To identify the biaxial strain in the (0001) plane giving a density of 8.83 g/cm³ (tolerance 0.02 g/cm³) for InAg (WC type), we performed r2SCAN+rVV10 calculations in VASP at several settings. Runs are available at 0, +1.5, +3 and +4.5 % and at no other settings.

The first run, at 0 %, gives 9.15 g/cm³. The value obtained so far is too high. Since stretching a crystal usually lowers its density, the next run was made at +3 %, which gives 8.84 g/cm³. As this falls within the tolerance, the search stops, having taken two runs in total.